Crystals that contain lead: screening by effective hole mass

Target: an effective hole mass of 1.18 mₑ (within 0.04 mₑ) among 10 crystals that contain lead. Candidates are calculated one at a time with PBEsol using GPAW. Before these calculations, all structures had been relaxed with r2SCAN.

The table lists the minimum direct gap of every candidate, taken from earlier calculations.

<table>
<tr><th>candidate</th><th>minimum direct gap (eV)</th></tr>
<tr><td>SnPbBr2F2 (P4mm)</td><td>2.134</td></tr>
<tr><td>CsPbI3 (cubic perovskite)</td><td>1.333</td></tr>
<tr><td>SnPbCl2F2 (P4mm)</td><td>2.961</td></tr>
<tr><td>NbPb2BiO6 (Amm2)</td><td>1.800</td></tr>
<tr><td>ScNbPb2O6 (Amm2)</td><td>2.657</td></tr>
<tr><td>NbPb2BiO6 (I4/m)</td><td>1.554</td></tr>
<tr><td>Hf2SnPb3O9 (Amm2)</td><td>2.787</td></tr>
<tr><td>RbPbBr3 (Pnma)</td><td>2.781</td></tr>
<tr><td>SnPbI2F2 (P4mm)</td><td>1.716</td></tr>
<tr><td>NbAlPb2O6 (Amm2)</td><td>1.363</td></tr>
</table>

Earlier results for crystals that contain lead show that those with a larger minimum direct gap mostly have a larger effective hole mass. This trend guides the choice of candidates, and it applies only to crystals that contain lead.

A first calculation for NbPb2BiO6 (I4/m) yields 0.41 mₑ.

The next candidate, ScNbPb2O6, has a larger minimum direct gap of 2.657 eV and gives 0.58 mₑ.

This is too low, so a crystal with a larger minimum direct gap is next: SnPbCl2F2, with 2.961 eV. It gives 1.19 mₑ.

With this result the crystal meets the target of 1.18 mₑ, after three runs in all.